This search looks through 12 crystals of space group Imm2 that contain phosphorus for a minimum optical phonon frequency of 72.2 cm⁻¹, within 3.0 cm⁻¹. I ran PET-MAD-S 1.6 calculations in UPET 0.3.1 for one candidate after another. For each candidate, the bulk modulus from earlier calculations is as follows.

```
candidate    bulk modulus (GPa)
Al3AsPN                   101.2
GaIn4P5                    66.5
In3SbAsP                   54.0
Al3In2As3P2                66.6
Al6InAs6P                  67.5
Ga5Sb2As2P                 59.1
Ga2BP3                     99.7
AlGaBP3                   101.2
In5Sb3P2                   50.0
Al3P2N                    110.2
Al2B3As2P3                109.1
Al5SbP4                    71.6
```

Among crystals of space group Imm2 that contain phosphorus, earlier results indicate that a higher bulk modulus usually comes with a higher minimum optical phonon frequency. This tells me which candidate to try.

I began with Al6InAs6P, whose minimum optical phonon frequency I calculated as 48.8 cm⁻¹. Since the value falls short of the target, I took Al5SbP4, whose bulk modulus is higher at 71.6 GPa. The result was 73.7 cm⁻¹. That matches the target of 72.2 cm⁻¹ within the tolerance, so this is the crystal I was after.